Finding the biaxial strain in the (001) plane that gives CrPdO2 (C2/m) a chosen maximum atomic spin moment

This search uses PBE in VASP to find the biaxial strain in the (001) plane at which CrPdO2 (C2/m) reaches a maximum atomic spin moment of 2.608 μB within 0.008 μB. Runs were not possible at arbitrary settings. We could use -1.5, 0, +1.5 and +3 % and no others.

To start, we try 0 %, which gives 2.631 μB. The value is too high so far. Since one result says nothing about the direction, we try a second setting, +1.5 %, and obtain 2.664 μB. The last two runs define a straight line, and it meets the target at about −1.0 %. Since −1.5 % is the nearest setting we can use, we run there and find 2.592 μB. The target of 2.608 μB falls between the results of the neighbouring settings −1.5 % and 0 %. Because neither result is within the tolerance and there is nothing in between to try, the search ends here. The closest result, 2.592 μB, comes from −1.5 %. A straight-line estimate between the two gives about −0.9 %.